Finding the pressure that gives HfTi3Si2Ge2 (Pm) a chosen lattice parameter b

At which pressure does the lattice parameter b of HfTi3Si2Ge2 (Pm) come to 3.666 Å, within 0.002 Å? We answer this with MACE-MPA-0 calculations in MACE 0.3.16. We can run the calculation at 0, 1.5, 3, 4.5 and 6 GPa, and at no other setting.

We start at 0 GPa. The result is 3.692 Å. The value so far is too high. We know that pressure usually shortens the lattice parameters. The next setting is therefore 3 GPa. It gives 3.674 Å. From the last two runs, a straight line gives about 4.3 GPa. We take 4.5 GPa, the nearest setting. It returns 3.665 Å. The result is close enough to 3.666 Å. No further run is needed.

The runs are summarized in the following table. They appear in the order in which they were carried out.

| pressure (GPa) | b (Å) |
|---|---|
| 0 | 3.692 |
| 3 | 3.674 |
| 4.5 | 3.665 |